**Crystals that contain aluminium: which one has the wanted minimum direct gap**

Which of 8 crystals that contain aluminium has a minimum direct gap of 1.7 eV, within 0.1 eV? Candidates are calculated one at a time with PBE using GPAW. Each candidate has a known formation energy from previous calculations. The table shows these values.

| candidate | structure | formation energy (eV/atom) |
|---|---|---|
| Al3In2As5 | R3m | −0.3666 |
| Y2Al5BN8 | P3m1 | −1.0193 |
| Be2AlN2Cl | P-6m2 | −0.7537 |
| MgAlSe2I | P2/m | −0.7297 |
| Al3In2Sb5 | R3m | −0.1435 |
| Sc2AlBiO6 | R3 | −2.6917 |
| La2LuAlO6 | P4/mmm | −3.0942 |
| Al2In3As5 | Cm | −0.3326 |

For crystals that contain aluminium, earlier data link formation energy and minimum direct gap in opposite directions. A higher formation energy mostly comes with a smaller minimum direct gap. The search follows this link.

For Be2AlN2Cl, the first candidate, the minimum direct gap is 2.0 eV. The last result is too high. A higher formation energy should help, so Al3In2As5 (−0.3666 eV/atom) is calculated. It gives 0.5 eV. The linear estimate for the formation energy is about −0.6763 eV/atom. Of the remaining crystals, MgAlSe2I is closest, at −0.7297 eV/atom. The value is 1.3 eV. The search stops with no crystal found. To fit, a crystal would need a formation energy of at least −0.7537 eV/atom and at most −0.7297 eV/atom. This follows from the results of three runs and from the rule used to pick candidates. No remaining candidate has such a formation energy. The nearest value came from Be2AlN2Cl, which has 2.0 eV.